**Na3Sb (P6_3/mmc): the pressure needed for a wanted change in volume per atom**

I search for the pressure that brings the change in volume per atom of Na3Sb (P6_3/mmc) to −20.3 % ± 0.6 %, calculating with r2SCAN in VASP. I can run calculations only at the following settings: 2, 4, 6 and 8 GPa.

Run one, at 6 GPa: −17.2 %.

Too high so far. I probe 8 GPa to see which way the value moves, and obtain −20.6 %.

The value is close enough to −20.3 %, so I end the search after two runs.